Searching crystals with the zinc-blende structure for a target density

We look for a crystal with a density of 7.968 g/cm³, give or take 0.100 g/cm³, among 10 crystals with the zinc-blende structure. The density is computed for one candidate after another, with AM05 in VASP. The following table gives the known mean atomic mass of each candidate.

```
candidate  mean atomic mass (u)
CdTe                      120.0
GaP                        50.3
HgS                       116.3
GaF                        44.4
InP                        72.9
BeTe                       68.3
HgSe                      139.8
BAs                        42.9
CdSe                       95.7
InAs                       94.9
```

To pick the next candidate, it helps that in earlier results for crystals with the zinc-blende structure, those with a higher mean atomic mass mostly had a higher density.

1. Our first calculation is for BeTe and gives 5.102 g/cm³.
2. That is too low, so a crystal with a higher mean atomic mass is next: HgSe, whose mean atomic mass is 139.8 u. It gives 7.914 g/cm³.

That matches the target of 7.968 g/cm³, and the search ends after two runs.